**Finding the pressure that gives BP (zinc blende) a set lattice parameter a**

Task: find the pressure at which the lattice parameter a of BP (zinc blende) reaches 4.5225 Å within 0.0030 Å, using GFN1-xTB calculations in tblite 0.8.0. The calculations can be run at 0, 2, 4, 6 and 8 GPa and at no other setting.

First, at 0 GPa, the result is 4.5748 Å.

The current value is too high. As pressure usually shortens the lattice parameters, 2 GPa is the setting to try next. It gives 4.5560 Å.

Drawing a straight line through the last two results gives roughly 5.6 GPa. The closest setting, 6 GPa, yields 4.5228 Å.

This lies within the tolerance. Done after three runs.